Finding the biaxial strain in the (001) plane that gives Mg3As2 (Pn-3m) the wanted density

At which biaxial strain in the (001) plane does the density of Mg3As2 (Pn-3m) reach 3.103 g/cm³, within 0.006 g/cm³? We answered this with calculations using LDA in SIESTA 5.4.2. Calculations are available only at 0, +0.8, +1.6 and +2.4 %, so the answer is limited to these settings.

Starting at 0 %, we obtain 3.180 g/cm³. It is known that stretching a crystal usually lowers its density. As the value so far is too high, the search turned to +1.6 %, where the result was 3.114 g/cm³. That step went the right way but not far enough, so we moved further to +2.4 %, which gives 3.082 g/cm³. The search ends without a match. The settings +1.6 % and +2.4 % are neighbours, and the target of 3.103 g/cm³ falls between their results, yet both miss the tolerance. The closest result, 3.114 g/cm³, comes from +1.6 %. Interpolating linearly between the two suggests about +1.87 %.

Taken together, the runs described above are shown in the table below in the sequence in which they were done.

| strain (%) | density (g/cm³) |
|---|---|
| 0 | 3.180 |
| 1.6 | 3.114 |
| 2.4 | 3.082 |